The aim was to find the biaxial strain in the (110) plane at which SnO2 (rutile) attained a minimum direct gap of 1.197 eV within 0.040 eV. Calculations were performed with PBEsol in GPAW. Only the settings -2, -1, 0, +1 and +2 % were available for the calculations.

The first run, at 0 %, gave 1.006 eV. The first value was too low. To find the direction of change, a run at +2 % was added, yielding 0.620 eV. A straight line through the last two runs reached the target at about -1.0 %. The nearest available setting, -1 %, gave 1.202 eV. This value fell within the tolerance, so the search was concluded after three runs.